# NaHO (P2_1/m): strain normal to the plane controlled by biaxial strain in the (001) plane

Which biaxial strain in the (001) plane gives NaHO (P2_1/m) a strain normal to the plane of -0.6 %, to within 0.1 %? PBEsol runs in VASP 6.6.1 settle this. Only the settings -2, -1, +1 and +2 % are available for runs.

Starting at +2 %, the result is -1.1 %. The result so far is too low. As a crystal that is stretched in a plane usually gets thinner across it, the search moves to -1 %, which yields 0.5 %. A linear estimate from the last two runs gives about +1.1 %. The next run uses the nearest setting, +1 %, and gives -0.6 %. The result is close enough to -0.6 %, and the search is complete after three runs.